## Tuning the density of NaSbBr2Cl2 (Pm) through the biaxial strain in the (100) plane

The question is at what biaxial strain in the (100) plane the density of NaSbBr2Cl2 (Pm) equals 3.41 g/cm³, give or take 0.01 g/cm³. Each run is a PBE+D3(BJ) calculation in Quantum ESPRESSO 7.5. Calculations can be done at 0, +1, +2 and +3 % and at no other setting.

We start at 0 % and get 3.51 g/cm³. We are too high at the moment. Since stretching a crystal usually lowers its density, +2 % is the sensible next step. It comes out at 3.44 g/cm³. Drawing a straight line through the last two results gives roughly +2.9 %. The nearest setting we can use is +3 %, and it gives 3.41 g/cm³. Close enough to the target of 3.41 g/cm³. The search ends after three runs.